# Steering the density of Rb (bcc) with the share of Rb replaced by Na

Which share of Rb replaced by Na puts the density of Rb (bcc) at 1.04 g/cm³, allowing 0.03 g/cm³ either way? Runs with PBEsol in Quantum ESPRESSO 7.5 provide the answer. Runs were possible at a fixed set of values, namely 0, 33.3, 66.7, 83.3 and 100 %.

The first run, at 33.3 %, gives 1.60 g/cm³. The value is too high. One run cannot tell us the direction, so we try 66.7 % next. The result is 1.42 g/cm³.

The step helped, but it fell short. We go further, to 83.3 %. There the value is 1.26 g/cm³. Right direction, not far enough. The search continues at 100 %, which yields 1.05 g/cm³. The value falls within the tolerance. With four runs, the search is complete.